**Candidate search for a specified effective hole mass among crystals of space group Cmc2_1**

Calculations with GLLB-SC in GPAW 26.7.0 were run on one candidate at a time to find which of 10 crystals of space group Cmc2_1 had an effective hole mass of 1.4 mₑ, within 0.1 mₑ. These calculations started from structures that had already been relaxed with r2SCAN. For each candidate, minimum direct gap was available from earlier calculations and is shown here.

\begin{tabular}{lr}
\hline
candidate & minimum direct gap (eV) \\
\hline
Cs2Te3 & 1.447 \\
BaSrZnP2 & 1.667 \\
B3P2N & 1.366 \\
Ge2N2O & 4.904 \\
B3AsP2 & 1.826 \\
AlB2N3 & 7.209 \\
Cs2Se3 & 1.984 \\
BaSrHgP2 & 1.147 \\
Zn3Se2S & 2.776 \\
Cs2S3 & 3.049 \\
\hline
\end{tabular}

In earlier results for crystals of space group Cmc2_1, a larger effective hole mass was mostly found where the minimum direct gap was larger. This trend guided the search. Starting with Cs2Se3, the result was 3.1 mₑ. The value was too high. The search moved to a smaller minimum direct gap with BaSrHgP2 (1.147 eV), which gave 0.3 mₑ. The last two results, joined by a straight line, suggested a minimum direct gap of about 1.476 eV. The next run was therefore for Cs2Te3, at 1.447 eV, and gave 1.4 mₑ. This crystal met the tolerance, and the search ended with it. In total, three runs were made.